**Tuning the mean nearest-neighbour distance of Ru (hcp) by biaxial strain in the (10-10) plane**

The aim is to find the biaxial strain in the (10-10) plane that brings the mean nearest-neighbour distance of Ru (hcp) to 2.630 Å, within 0.001 Å. Each run is a PET-OMAD-S calculation in UPET. For reference, the available settings are 0, +0.75, +1.5 and +2.25 %, and no others.

At +2.25 %, the first calculation yields 2.658 Å. A value that is too high calls for a change of setting, and stretching a crystal usually moves its atoms apart. The next choice is +0.75 %, with a result of 2.639 Å.

A straight line through the last two runs reaches the target at about +0.04 %. The nearest available setting is 0 %, which gives 2.630 Å. This falls within the tolerance, so the search is complete.